The task is to find which of 12 crystals that contain tellurium has an elastic constant C13 of 22 GPa, to within 1 GPa. We work through the candidates one by one. The calculations use PBEsol in the unnamed code.

The following table gives the volume per atom of every candidate, taken from earlier calculations.

| candidate | structure | volume per atom (Å³) |
|---|---|---|
| Mg6TeSeO12 | R-3 | 10.7 |
| Cd2TeSe | R-3m | 24.6 |
| CdAg2GeTe4 | I-42m | 31.2 |
| AlAuTe2 | I-42d | 29.5 |
| CuGeAsTe | R3m | 24.2 |
| MnGaInTe4 | I-4 | 31.5 |
| CdAg2SnTe4 | I-42m | 32.8 |
| KNaGa2Te4 | I422 | 29.3 |
| Zn3CdTe2Se2 | P3m1 | 26.5 |
| InCuTe2 | I-42d | 29.6 |
| Ga2HgTe4 | I-42m | 31.0 |
| Zn6TeSeS4 | P3m1 | 21.1 |

Earlier results for crystals that contain tellurium show a trend. Those with a larger volume per atom mostly have a lower elastic constant C13. I used this to choose the next candidate.

The first candidate is AlAuTe2. Its elastic constant C13 comes out as 49 GPa. Since the result is too high, we look for a larger volume per atom. MnGaInTe4 has 31.5 Å³. Its result is 22 GPa. This is within the tolerance. So this crystal is the one, found after two runs.